## Finding the share of Ge replaced by Sn that gives Mg2Ge (antifluorite) a target linear thermal expansion coefficient at 300 K

Using PBEsol as run in VASP, calculations are performed for Mg2Ge (antifluorite) at several values of the share of Ge replaced by Sn until its linear thermal expansion coefficient at 300 K lies within 0.1 ×10⁻⁶/K of 16.1 ×10⁻⁶/K. Runs can be carried out only at 0, 25, 50, 75 and 100 %, so the answer has to be found among these settings.

Starting at 100 %, the calculation returns 17.3 ×10⁻⁶/K. With the first run at an extreme setting and its value too high, all remaining choices lay on one side. Of these, 75 % was taken next. Its result was 16.5 ×10⁻⁶/K. The last step went in the right direction but not far enough, so the next run is made further on, at 25 %. It gives 15.6 ×10⁻⁶/K. By a linear estimate from the two most recent runs, the target lies at about 53 %. The calculation at the nearest available setting, 50 %, gives 16.1 ×10⁻⁶/K. The value now agrees with the target of 16.1 ×10⁻⁶/K within the tolerance, and the search is complete after four runs.

The runs discussed so far are summarised in the table below, which keeps the order in which they were performed.

| share replaced (%) | linear thermal expansion at 300 K (×10⁻⁶/K) |
|---|---|
| 100 | 17.3 |
| 75 | 16.5 |
| 25 | 15.6 |
| 50 | 16.1 |